We determine the biaxial strain in the (001) plane at which Ga2Au (antifluorite) attains a density of 9.93 g/cm³ to within 0.01 g/cm³, using r2SCAN in the unnamed plane-wave code. Only the settings -1.5, 0, +1.5 and +3 % are admissible for the calculations.

At 0 %, the initial calculation yields 9.84 g/cm³.

The value obtained so far is too low. It is known that stretching a crystal usually lowers its density, so the search moves to -1.5 % and obtains 9.93 g/cm³. The search is complete after two runs, since this value matches the target within the tolerance.